A screen of crystals that contain bismuth for a chosen formation energy

Using Quantum ESPRESSO with PBE, we calculate the formation energy of 8 crystals that contain bismuth one at a time, until one reaches −0.7999 eV/atom within 0.0500 eV/atom. Known values of mean atomic mass for all candidates:

```
candidate           mean atomic mass (u)
RbLaBi (I4/mmm)                   144.45
CaBi2O6 (P4_2/mnm)                 61.56
Zn2Bi (P6/mmm)                    113.25
Ni2BiSb (P-6m2)                   112.03
Ni3Sn2Bi2 (Cm)                    118.78
Bi2SbTe2S (P-3m1)                 137.83
LaGa2BiO6 (I-42m)                  58.33
InAgAu3Bi (P-6m2)                 170.43
```

Guiding the search is a trend seen earlier in crystals that contain bismuth, whose members with a higher mean atomic mass mostly show a higher formation energy.

First up is Bi2SbTe2S: −0.0467 eV/atom.

Above target, so we choose a lower mean atomic mass. Ni2BiSb (112.03 u) gives −0.1324 eV/atom.

Too high. Moving to a lower mean atomic mass, we try CaBi2O6 (61.56 u) and get −1.2430 eV/atom.

The search ends without a match. Going by the results so far and the rule that guided the search, the wanted crystal should have a mean atomic mass between 61.56 u and 112.03 u, but none of the untried candidates falls in that range. The closest result came from CaBi2O6, at −1.2430 eV/atom.